The task is to locate the biaxial strain in the (001) plane for which the volume per atom of MnFeNiPt (Pmm2) equals 12.99 Å³, with a tolerance of 0.01 Å³. All runs use PBE in VASP 6.6.1. Because the runs were restricted to -1.5, -1, -0.5 and 0 %, intermediate settings are not considered here.

At 0 %, the initial calculation yields 13.19 Å³.
Given that stretching a crystal usually gives it more volume, and that the present value is too high, the setting -0.5 % follows. Its result is 13.12 Å³.
Drawing a straight line through the two most recent results puts the target near -1.43 %. The closest setting that can be used, -1.5 %, yields 12.99 Å³.
With this value inside the tolerance, no further runs are needed.